Suppose we need Ta2Co (I4/mcm) with a volume per atom of 15.73 Å³, within 0.02 Å³. Which share of Co replaced by Ni achieves this? Calculations with EAM in LAMMPS will tell. Calculations are available only at the following settings: 0, 25, 50, 75 and 100 %.

Starting at 25 %, the calculation yields 15.66 Å³.

The value is too low, but one result does not show the direction. A second run at 0 % gives 15.73 Å³.

We have reached the target of 15.73 Å³ within the tolerance, so we stop.